At what biaxial strain in the (0001) plane does the mean nearest-neighbour distance of TiMnO3 (R-3) come to 1.9137 Å, within 0.0020 Å? To answer this, we carried out rigid-ion Morse calculations with LAMMPS. Only the settings -4.5, -3, -1.5 and 0 % are accessible in these calculations.

At 0 %, the first calculation yields 1.9504 Å. Our value is too high. We know that stretching a crystal usually moves its atoms apart, so the next setting to try is −3 %, and it yields 1.9256 Å. Fitting a straight line to the last two points gives an estimate of about −4.4 %. The next run is at the nearest available setting, −4.5 %, and gives 1.9143 Å. This value is close enough to the target of 1.9137 Å, and no further runs are needed.